**Step by step: choosing the strain along [100] under uniaxial stress for a wanted effective electron mass in AgNO2 (Imm2)**

In this example, the question is at which strain along [100] under uniaxial stress the effective electron mass of AgNO2 (Imm2) reaches 1.64 mₑ, within 0.01 mₑ. To answer it, we run calculations with r2SCAN+D3(BJ) in the unnamed code. For this question, the allowed settings are -1.2, 0, +1.2 and +2.4 %. A run at any other setting is not possible.

Starting at +2.4 %, the result is 1.70 mₑ.

With the first run at the end of the range and its value too high, the settings on one side are all that is left. The run with +1.2 % gives 1.67 mₑ.

A straight line through the last two runs reaches the target at about 0.0 %. The nearest available setting is 0 %, which gives 1.64 mₑ.

That is within the tolerance, so 0 % is the answer, with 1.64 mₑ after three runs.

All of the runs discussed so far are collected in the following table, from first to last.

\begin{tabular}{lr}
\hline
strain (\%) & electron mass (mₑ) \\
\hline
2.4 & 1.70 \\
1.2 & 1.67 \\
0 & 1.64 \\
\hline
\end{tabular}